Selecting a crystal by its band gap from among crystals of space group P3m1 that contain sulfur

The task is to find, among 12 crystals of space group P3m1 that contain sulfur, a crystal with a band gap of 1.27 eV, within 0.09 eV. Candidates are calculated one after another with GLLB-SC in GPAW. Before the present calculations, all structures were relaxed with PBEsol. Each candidate's mean atomic mass is available beforehand and is shown in the table.

```json
[
  {"candidate": "CdZnS2", "mean atomic mass (u)": 60.48},
  {"candidate": "Zn3Se2S", "mean atomic mass (u)": 64.36},
  {"candidate": "Hg2Pb2SeS3", "mean atomic mass (u)": 123.84},
  {"candidate": "MgCd2S3", "mean atomic mass (u)": 57.55},
  {"candidate": "Cd6Te3Se2S", "mean atomic mass (u)": 103.94},
  {"candidate": "Zn3HgS4", "mean atomic mass (u)": 65.62},
  {"candidate": "Zn2HgS3", "mean atomic mass (u)": 71.25},
  {"candidate": "Zn3BeS4", "mean atomic mass (u)": 41.67},
  {"candidate": "Zn2SnS3", "mean atomic mass (u)": 57.61},
  {"candidate": "MgHgS2", "mean atomic mass (u)": 72.25},
  {"candidate": "MgCdSeS", "mean atomic mass (u)": 61.94},
  {"candidate": "Cd3HgSeS3", "mean atomic mass (u)": 89.12}
]
```

The choice is guided by earlier results for crystals of space group P3m1 that contain sulfur, which show that those with a higher mean atomic mass mostly have a smaller band gap.

The first candidate is Cd6Te3Se2S, and its band gap comes out as 0.80 eV. The value is below the target, which points to a lower mean atomic mass. Accordingly, Cd3HgSeS3 (mean atomic mass 89.12 u) is calculated and gives 1.28 eV. With this value the target of 1.27 eV is met within the tolerance, and this crystal is taken as the one sought.